We search 13 crystals of two elements for a bulk modulus of 93 GPa, within 10 GPa, calculating one candidate at a time with PET-OMAD-S in UPET 0.3.1. Earlier calculations give the volume per atom of each candidate:

```
candidate           volume per atom (Å³)
Ge2Pb (P-3m1)                     28.571
CdSe (rock salt)                  22.312
InAg3 (Cu3Au type)                17.755
Ge5C (I-4m2)                      18.690
Si3N4 (P6_3/m)                    10.490
MgS (zinc blende)                 22.544
Zr6C5 (C2/m)                      13.993
Rh3Ir (Cu3Au type)                13.626
Si5Ge3 (P-4m2)                    20.894
OsRe (Pmma)                       14.199
CrW3 (Fm-3m)                      14.704
AlAs (wurtzite)                   22.892
HfIr3 (Cu3Au type)                15.077
```

For crystals of two elements, earlier results link a larger volume per atom to a lower bulk modulus in most cases. We let this steer the search.

Our first choice, Si3N4, yields 236 GPa. Too high. A larger volume per atom should help, so we try InAg3 (17.755 Å³) and get 94 GPa. With this crystal the search is complete after two runs, since it is the one we are looking for.